**Finding the uniaxial strain along z at which Ti (hcp) reaches a target volume per atom**

The question here is at which uniaxial strain along z the volume per atom of Ti (hcp) reaches 17.02 Å³, within 0.02 Å³. Calculations with r2SCAN in the unnamed plane-wave code are used to answer it. Within this work, runs are possible at -1.63, 0, +0.44 and +0.63 % and at no other settings.

Starting at 0 %, the calculation gives 17.30 Å³.

It is known that stretching a crystal usually gives it more volume. With the present value too high, the next run therefore uses −1.63 %, which yields 17.02 Å³. With this value inside the tolerance, the search is complete after two runs.